Screening crystals of space group P4/nmm for a target longitudinal speed of sound

The question is which of 12 crystals of space group P4/nmm reaches a longitudinal speed of sound of 3.35 km/s, with a tolerance of 0.20 km/s. Candidates are calculated individually with PET-MAD-S 1.6 in UPET.

Earlier calculations give the volume per atom for every candidate, as shown in the following table.

| candidate | volume per atom (Å³) |
|---|---|
| ThCu2Ge2 | 17.48 |
| BaZnPdSb2 | 25.26 |
| ThCu2Si2 | 16.48 |
| MoSiAs | 15.11 |
| ZrWN | 14.16 |
| WSe3 | 32.27 |
| ScInN2 | 11.94 |
| TiInN2 | 11.20 |
| CsZnBi | 35.85 |
| NaCdSi | 23.11 |
| SrAgHSe | 19.96 |
| TiWN | 11.96 |

The candidates are crystals of space group P4/nmm. For such crystals of space group P4/nmm, earlier results link a larger volume per atom with a lower longitudinal speed of sound in most cases. The choice relies on this link.

The search starts with TiWN, which gives 5.57 km/s.

The result is too high, so the next candidate has a larger volume per atom: NaCdSi, at 23.11 Å³. It gives 3.34 km/s.

With this result the target of 3.35 km/s is met, and the search stops after two runs.